I wanted to know at which share of Ga replaced by B the volume per atom of AlGa3In2As6 (Cm) reaches 21.00 Å³, within 0.30 Å³. I answered this with calculations using PET-MAD-S 1.6 in UPET 0.3.1. Calculations are possible at 0, 33.3, 66.7 and 100 % only, and at no other setting.

The first run, at 33.3 %, gives 22.75 Å³. That is too high, and one run does not show which way to go, so I made a second run at 100 %. It gives 19.44 Å³. Taking the last two runs and joining them by a straight line gives about 69 % for the target. Running 66.7 %, the closest available, gives 21.02 Å³. I accepted this value, since it lies within the tolerance, and made no further runs.